Runs at different values of the biaxial strain in the (100) plane were performed with PBEsol in ABINIT in order to bring the minimum direct gap of AlTlSe2 (I4/mcm) to 0.421 eV, within 0.005 eV. The settings accessible to the calculations are restricted to 0, +0.75, +1.5 and +2.25 %.

A first run at +0.75 % gives 0.386 eV.

The result falls short of the target. The direction of change cannot be inferred from one run alone, so a second run is made at +2.25 %. It gives 0.462 eV.

A straight line through the last two results reaches the target at about +1.44 %. The nearest available setting, +1.5 %, gives 0.422 eV.

With 0.422 eV at +1.5 %, the target is met. In total, three runs were required.